Calculations with TASK in GPAW are used to find out at which biaxial strain in the (001) plane the band gap of KMgSb (P4/nmm) equals 2.704 eV, within 0.008 eV. The atomic positions and cell shapes come from an earlier relaxation with PBE. Only the following settings are available for runs: -3, -2, -1 and 0 %.

We begin at 0 % and obtain 2.865 eV. The result at the extreme setting exceeds the target, which leaves settings on a single side. Of these, -2 % is the next to run, and it returns 2.755 eV. Drawing a straight line through the last two results, we expect the target near -2.9 %. We run at -3 %, the closest setting available, and obtain 2.702 eV. Since this is within the tolerance, the search is finished after three runs.